PBEsol calculations in the unnamed code are run on 12 crystals of three elements, one at a time, until one shows an elastic constant C11 of 101.61 GPa within 20.00 GPa. The volume per atom of every candidate is known from earlier calculations and listed below.

| candidate | volume per atom (Å³) |
|---|---|
| ZrZnN2 (P3m1) | 12.1 |
| AlGa3Sb4 (P-4m2) | 28.7 |
| AlCuRh (half-Heusler) | 14.8 |
| PdMoSi2 (P4/mmm) | 13.7 |
| Ta2RuW (P4/mmm) | 16.0 |
| Zr2HfN3 (P-3m1) | 11.7 |
| HfNb2C3 (P-3m1) | 11.4 |
| NbV3C4 (Pm-3m) | 9.4 |
| Ta2MoC3 (P-3m1) | 10.7 |
| MnZnF6 (Fm-3m) | 13.8 |
| ZrHfC (R3m) | 16.3 |
| VMoC2 (R-3m) | 9.5 |

Earlier results for crystals of three elements show that those with a larger volume per atom mostly have a lower elastic constant C11. This guides the choice.

We begin with PdMoSi2. Its elastic constant C11 comes out as 260.86 GPa. The value is too high. Moving to a larger volume per atom, we take ZrHfC, whose volume per atom is 16.3 Å³, and obtain 295.58 GPa. ZrHfC goes against the rule of thumb, since its result lies further from the target. The volume per atom alone does not decide the outcome. To bring the value down, the next choice has a larger volume per atom: AlGa3Sb4, with 28.7 Å³, giving 99.09 GPa. With this result, the crystal fits the target of 101.61 GPa, and no further candidates are needed. The search took three runs.